**Finding a target minimum optical phonon frequency among crystals of space group Pmm2 that contain phosphorus**

A minimum optical phonon frequency of 58 cm⁻¹, within 1 cm⁻¹, is looked for among 9 crystals of space group Pmm2 that contain phosphorus. Candidates are calculated singly with PBE in VASP. The bulk modulus of each candidate, known from earlier calculations, is listed in the table below.

```json
[
  {"candidate": "In4Sb3P", "bulk modulus (GPa)": 41},
  {"candidate": "AlInAsP", "bulk modulus (GPa)": 64},
  {"candidate": "Ba2Li2AsP", "bulk modulus (GPa)": 36},
  {"candidate": "TaWMo2P4", "bulk modulus (GPa)": 219},
  {"candidate": "AlGaIn2P4", "bulk modulus (GPa)": 69},
  {"candidate": "AlInSbP", "bulk modulus (GPa)": 54},
  {"candidate": "Al4As3P", "bulk modulus (GPa)": 71},
  {"candidate": "AlGaBiP", "bulk modulus (GPa)": 52},
  {"candidate": "Al3AsP2", "bulk modulus (GPa)": 77}
]
```

Among crystals of space group Pmm2 that contain phosphorus, a higher bulk modulus has mostly been found together with a higher minimum optical phonon frequency in earlier results. The choice of the next candidate was guided by this.

The search is started with TaWMo2P4. Its minimum optical phonon frequency is found to be 75 cm⁻¹. Since the value is too high, a lower bulk modulus is looked for. Al3AsP2 (77 GPa) is chosen and gives 76 cm⁻¹. With Al3AsP2, the result moved away from the target instead of toward it. The bulk modulus is evidently not all that counts, and further candidates are tried. With the result above the target, Ba2Li2AsP is calculated next, as its bulk modulus of 36 GPa is lower. This yields 58 cm⁻¹. The search is complete at this point. The crystal sought is this one, found after three runs.